**Finding the biaxial strain in the (001) plane that gives Ca2H2BrCl (P4mm) a chosen mean nearest-neighbour distance**

The task is to find the biaxial strain in the (001) plane at which the mean nearest-neighbour distance of Ca2H2BrCl (P4mm) reaches 2.477 Å, within 0.002 Å. Calculations with PET-MAD-S 1.6+D3(BJ) in UPET 0.3.1 answer it. Settings are fixed in advance. They are -3, -2, -1 and 0 %, and runs are possible at these only.

A first calculation at 0 % gives 2.508 Å. So far the result is too high. Since stretching a crystal usually moves its atoms apart, the search moves to -2 %. That run gives 2.488 Å. A linear estimate from the last two runs points to about -3.1 %. The closest setting that can be used is -3 %. The result there is 2.477 Å. The result meets the target of 2.477 Å within the tolerance. The search stops after three runs.